To find out which biaxial strain in the (001) plane brought the mean nearest-neighbour distance of TaV2CN2 (Amm2) to 2.092 Å (within 0.002 Å), I did a series of calculations in UPET 0.3.1 with PET-OMAD-S. The calculations could only be run at -2.4, -1.6, -0.8 and 0 %.

The starting point was 0 %, and the run there gave 2.105 Å.

The result so far was too high, and stretching a crystal usually moves its atoms apart. That pointed to -0.8 % as the next setting, which gave 2.093 Å. With that run inside the tolerance, the search was complete after two runs.